Which of 10 crystals of space group Pmm2 that contain nickel has a net spin moment per atom of 1.598 μB, within 0.030 μB? The net spin moment per atom is calculated for one candidate at a time with PBE in Quantum ESPRESSO. The crystal structures used here were relaxed beforehand with PBEsol.

The table below lists the density of states near the Fermi level of each candidate, taken from earlier calculations.

```
candidate    DOS within 0.2 eV of the Fermi level (states/eV per atom)
FeCo2Ni4Cu                                                         0.9
Mn2Co3Ni3                                                          1.5
FeCo2Ni4Au                                                         1.0
MnCoNiPt                                                           1.0
Fe2Ni2PdPt3                                                        0.8
FeNi6Pt                                                            1.2
FeNi                                                               0.8
Fe2Ni2AuPt3                                                        0.9
MnFe2Ni2Pt3                                                        0.9
MnCoNi5Pd                                                          1.3
```

Among crystals of space group Pmm2 that contain nickel, a higher density of states near the Fermi level has mostly gone with a smaller net spin moment per atom in earlier results. This trend guides the choice of candidates.

For the first candidate, FeCo2Ni4Au, the calculation gives 1.059 μB. The last result falls short of the target, so FeNi is calculated next, with a lower density of states near the Fermi level of 0.8 states/eV per atom. It gives 1.611 μB. That meets the target of 1.598 μB within the tolerance, and the search stops after two runs.